Task: find the biaxial strain in the (001) plane at which the mean nearest-neighbour distance of Pd3Pt3Si2Ge (Amm2) reaches 2.416 Å, within 0.002 Å. Each run calculates the mean nearest-neighbour distance with rSCAN in VASP. Only the settings -2.4, -1.2, 0, +1.2 and +2.4 % are available for runs.

The search starts at 0 % with a result of 2.446 Å. With the value too high, the search moves toward -2.4 % because stretching a crystal usually moves its atoms apart. That run gives 2.417 Å. The tolerance is met, which completes the search after two runs.